At which pressure does the lattice parameter c of ZrHfCrN3 (Imm2) reach 11.9188 Å, within 0.0060 Å? This section answers the question with SevenNet-l3i5 calculations in SevenNet 0.13.0. Calculations are available only at 0, 2, 4, 6 and 8 GPa.

At 0 GPa, the starting point, the value is 11.9746 Å. It is known that pressure usually shortens the lattice parameters. Given a result that is too high, the search continued with 2 GPa, which gave 11.9450 Å. A straight line through the previous two results crosses the target at about 3.8 GPa. Taking the nearest available setting, 4 GPa, yields 11.9160 Å. This lies within the tolerance, and the search ends after three runs.